Among 13 crystals that contain selenium, we look for a band gap of 0.89 eV within 0.05 eV, calculating one candidate after another with LDA in Quantum ESPRESSO. Structures used here come from earlier relaxations with PBEsol. The following table gives the known mean atomic mass for all candidates.

| candidate | mean atomic mass (u) |
|---|---|
| PdPtTeSe (Pmm2) | 127.02 |
| Zn4Se3S (Pm) | 66.31 |
| Cs2Se3 (Cmc2_1) | 100.55 |
| InSe (Pnnm) | 96.90 |
| AgSbSe2 (P3m1) | 96.89 |
| Zn3Te2Se (I-4m2) | 88.39 |
| PdPtSe4 (P2_1/c) | 102.90 |
| Rb2SeI3Cl3 (R3m) | 81.88 |
| SiSnSe (P4/nmm) | 75.26 |
| Al2HgSe2 (R-3m) | 82.50 |
| SrTaSe2 (P-6m2) | 106.63 |
| Mg2CrSeO8 (Amm2) | 25.63 |
| Rb2Se3N2O3 (Pm) | 48.39 |

Candidates are chosen using a trend seen in earlier results for crystals that contain selenium. Those with a higher mean atomic mass mostly show a smaller band gap. The calculation for PdPtSe4, the first candidate, yields a band gap of 0.21 eV. The value is short of the target, so we pick Rb2SeI3Cl3, whose mean atomic mass is lower at 81.88 u. The calculation gives 1.21 eV. From the last two results, a linear estimate points to a mean atomic mass of roughly 88.61 u. Among those left, Zn3Te2Se is closest with 88.39 u. It returns 0.91 eV. This is within the tolerance, so this crystal is the one sought.